At which pressure does the change in volume per atom of CaSnO3 (R-3) reach -5.42 %, within 0.20 %? This is answered with rigid-ion Morse calculations in LAMMPS 22 Jul 2025. The calculations are limited to 3, 6, 9 and 12 GPa, and no other settings are possible.

The first run, at 12 GPa, gives -7.00 %. First run: extreme setting, value too low. Only the settings on one side remain, so 9 GPa comes next. Result: -5.53 %. That is close enough to the target -5.42 %, and the search ends after two runs.